## Looking through crystals of space group Pm for a target formation energy

To find, among 15 crystals of space group Pm, the one with a formation energy of -0.33 eV/atom, within 0.02 eV/atom, I calculated the candidates one by one using LDA in CP2K 2026.2.

The following table gives the mean nearest-neighbour distance of all the candidates, as found in earlier calculations.

| candidate | mean nearest-neighbour distance (Å) |
|---|---|
| InNi3Cu3Bi | 2.52 |
| AlGa2InSb4 | 2.64 |
| Al3GaSb4 | 2.63 |
| Cd4TeSe2S | 2.58 |
| Sb4Se3S3 | 2.60 |
| In3CuAg2Sn2 | 2.75 |
| BiSbTe2S | 2.83 |
| Al6Sb3As2P | 2.47 |
| ZnHg3TeSe2S | 2.52 |
| MgGaInSnN4 | 2.01 |
| Al2GaInSb2As2 | 2.51 |
| AlGa2InP4 | 2.36 |
| ScAlB2N4 | 1.64 |
| AlGa2InAs4 | 2.45 |
| Ga2In2Sb3As | 2.58 |

Since earlier results for crystals of space group Pm show that a larger mean nearest-neighbour distance mostly comes with a higher formation energy, I let this guide the choice. The search began with BiSbTe2S, at -0.18 eV/atom. To bring the value down, the next candidate needed a smaller mean nearest-neighbour distance, so I took In3CuAg2Sn2 (2.75 Å), which gave 0.05 eV/atom. Contrary to the rule of thumb, In3CuAg2Sn2 took the value further from the target, which shows that the mean nearest-neighbour distance does not decide everything. The search went on nonetheless. Being too high, the result pointed to a crystal with a smaller mean nearest-neighbour distance. That was AlGa2InAs4, at 2.45 Å, with a result of -0.33 eV/atom. That makes this crystal the one being looked for, and the search stops here.